### Screening of crystals that contain nitrogen for a chosen volume per atom

Among 10 crystals that contain nitrogen, one with a volume per atom of 13.63 Å³, within 0.40 Å³, was sought by calculating candidates in sequence with VASP 6.6.1 and PBE. Below, each candidate is listed with its mean atomic mass, which is already known.

```
candidate	mean atomic mass (u)
AlN (Pmmm)	20.49
La3N (P6/mmm)	107.68
ZnSnN2 (Pmc2_1)	53.03
Zn2SnN (P-6m2)	65.87
Hf3Si2N (P-6m2)	100.94
BSi2N (P6/mmm)	20.25
Mg3Sn2N2 (P6/mmm)	48.34
Ho2Sb2N (I4/mmm)	117.48
Mn3AlN (Cmmm)	41.16
AlIn2N3 (P4/mmm)	49.77
```

The choice was guided by earlier results for crystals that contain nitrogen, in which a higher mean atomic mass mostly came with a larger volume per atom.

I began with Hf3Si2N, which gave 16.12 Å³. The value was too high. Zn2SnN has a lower mean atomic mass (65.87 u) and gave 15.82 Å³. With the result too high, a lower mean atomic mass was called for, and AlIn2N3 (49.77 u) came next, giving 14.54 Å³. From the last two results, a linear estimate pointed to a mean atomic mass of about 38.32 u. Among the remaining candidates, Mn3AlN was closest, with 41.16 u, and its result was 18.98 Å³. Contrary to the rule, Mn3AlN took the value further from the target, which shows that the mean atomic mass alone does not decide. As the result was above the target, the next candidate needed a lower mean atomic mass. BSi2N, with 20.25 u, gave 13.67 Å³. This crystal is the one that was sought, and the search ended after five runs.